Calculations with MACE-MPA-0+D3(BJ) in MACE 0.3.16 were used to find the share of Zn replaced by Mg that brings the Poisson's ratio of Zn3Be2O5 (Imm2) to 0.3109 within 0.0007. The computed settings are restricted to 0, 33.3, 66.7 and 100 %.

Starting at 66.7 %, the calculation gives 0.3043.

Since the result falls short of the target and one run does not indicate the direction, a second calculation was made at 100 %. It yields 0.2983.

Drawing a straight line through the last two points places the target at about 30 %. The run at 33.3 %, the nearest available setting, gives 0.3111.

This is within the tolerance, and the search ends after three runs.